The question is at which biaxial strain in the (001) plane the density of VP2O7 (P2_1/c) reaches 2.937 g/cm³, within 0.006 g/cm³. I answered it with PBEsol calculations in the unnamed plane-wave code. We can only run at -2.4, -1.6, -0.8 and 0 %, which means the closest match among those is the best we can report.

I started at 0 % and got 2.852 g/cm³. The current value is too low, and stretching a crystal usually lowers its density. That makes -0.8 % the sensible next step. It gave 2.897 g/cm³. Drawing a straight line through the last two results puts the target at roughly -1.51 %. The closest available setting, -1.6 %, gives 2.938 g/cm³. That sits within the tolerance of the target, so no further runs are needed. Total: three runs.